For MgZnCl4 (C2/m), the band gap depends on the share of Cl replaced by Br. This search finds the share of Cl replaced by Br that gives a band gap of 3.323 eV, within 0.040 eV. The calculations are done with PBE+D3(BJ) in VASP 6.6.1. The available settings are limited to 0, 37.5, 75 and 100 %.

Run one uses 0 %. It yields 4.394 eV.

With 37.5 %, the second run gives 3.684 eV. It is chosen because the first run, made at the end of the range, gave a value that is too high. Only one side of the range was left to search.

The last step fell short. The search continues past it, at 100 %. The calculation gives 3.334 eV.

The result is close enough to the target. The search finishes after three runs.